The aim was to find, among 8 crystals of space group Imm2 that contain arsenic, one whose band gap is 1.58 eV to within 0.07 eV. I used r2SCAN+D3(BJ)-ATM in the unnamed code and calculated one candidate at a time.

The mean atomic mass of each candidate is already known and is listed below.

```
candidate  mean atomic mass (u)
In3Sb2As                 110.48
Ga2InAs3                  79.84
Al3AsP2                   36.30
Ga3AsP2                   57.67
In3AsP2                   80.22
In5SbAs4                  99.55
Ga3As2P                   65.00
Ga5SbAs4                  77.01
```

I relied on a trend seen in earlier results for crystals of space group Imm2 that contain arsenic: where the mean atomic mass is higher, the band gap mostly falls.

The first candidate is Ga2InAs3, and its band gap comes out as 0.59 eV. Since the result is too low, the next candidate has a lower mean atomic mass. I chose Ga3AsP2 (57.67 u), which gives 1.71 eV. A straight line through the last two results puts the target at a mean atomic mass of about 60.24 u. Of the remaining candidates, Ga3As2P comes closest (65.00 u), and it gives 1.47 eV. After three runs, the search ends without a match. From the results so far and the rule that guided the search, I expected the wanted crystal to have a mean atomic mass between 57.67 u and 65.00 u, but none of the untried candidates falls in that range. The closest result was that of Ga3As2P, at 1.47 eV.